The target for Ge5TeSe4 (C2/m) is a lattice parameter c of 9.894 Å, within 0.006 Å. The setting to find is the pressure, and PET-OMat-S calculations in UPET 0.3.1 are used for it. Calculations can be done at 0, 0.5, 1, 1.5 and 2 GPa and at no other setting.

The first run, at 0 GPa, gives 9.962 Å.

The value so far is too high. Since pressure usually shortens the lattice parameters, the next setting to try is 1 GPa. It gives 9.892 Å. Close enough to the target of 9.894 Å. The search ends after two runs.